A crystal with the target ionisation energy among single layers

Which of 11 single layers has an ionisation energy of 5.0 eV, within 0.1 eV? To answer this, I calculated the ionisation energy of one candidate after another with HSE06+D3(BJ) in the unnamed code. I took the geometries from a prior relaxation with r2SCAN+D3(BJ).

From earlier calculations, I have the following values of band gap for the candidates.

| candidate | band gap (eV) |
|---|---|
| Ge3As2P | 2.308 |
| Nb3ReSe8 | 0.573 |
| ScSiSe3 | 2.175 |
| Al2GaTe3 | 2.391 |
| Sn2O3 | 2.859 |
| In2Bi2Sb2Te9 | 0.727 |
| TiGeTe6 | 0.815 |
| HfTi2Se6 | 0.495 |
| GeBiTe3 | 1.630 |
| Pt2Sn3S10 | 2.590 |
| Hf2Te3S | 0.304 |

I picked the next candidate using a trend seen in earlier results for single layers, where those with a larger band gap mostly also have a higher ionisation energy.

The first candidate is HfTi2Se6, whose ionisation energy comes out as 5.6 eV. Since the result exceeds the target, the next candidate has a smaller band gap. I took Hf2Te3S (0.304 eV) and obtained 5.0 eV. The search therefore ends here, with this crystal as the one sought.